At what biaxial strain in the (001) plane does the minimum direct gap of Zr2HfTiO8 (P2/m) come to 2.76 eV, within 0.01 eV? Calculations with r2SCAN in VASP will settle this. We should keep in mind that runs can only be made at the following settings: -1, 0, +1 and +2 %.

We begin at 0 % and obtain 2.82 eV.

We are too high, but one run does not show which direction lowers the value. A second run at +1 % gives 2.79 eV.

A straight line through the last two runs reaches the target at about +2.0 %. The nearest available setting is +2 %, and it gives 2.76 eV.

This meets the target: at +2 % the value is 2.76 eV, after three runs in all.